Screening crystals that contain zirconium for a target minimum direct gap

To find which of 10 crystals that contain zirconium reaches a minimum direct gap of 4.82 eV within 0.10 eV, candidates are calculated in turn with r2SCAN+rVV10 in the unnamed plane-wave code.

Earlier calculations provide the mean nearest-neighbour distance for every candidate. These values are collected in the following table.

```
candidate   structure  mean nearest-neighbour distance (Å)
ZrSi3O8          P3m1                               1.6330
ZrHf2Se6        P-3m1                               2.6763
ZrHfPb2O6      P4/mmm                               2.2340
Zr3HfSe8        P-3m1                               2.6785
CaZr2PbO6      P4/mmm                               2.2219
ZrTiZn2O6          R3                               1.9531
Zr3SnPb2O9      P-3m1                               2.1886
ZrSnPb2O6       Fm-3m                               2.2119
Sr2ZrTiO6        I4/m                               2.1011
Sr2ZrHfO6        P4mm                               2.1939
```

The search is guided by a trend seen in earlier results for crystals that contain zirconium, where a larger mean nearest-neighbour distance mostly comes with a smaller minimum direct gap.

For ZrHfPb2O6, the first candidate, the result is 2.85 eV. As the result falls short of the target, we turn to a crystal with a smaller mean nearest-neighbour distance, namely ZrSi3O8 (1.6330 Å), which yields 4.86 eV. That value is close enough to the target of 4.82 eV, so this crystal is the one sought.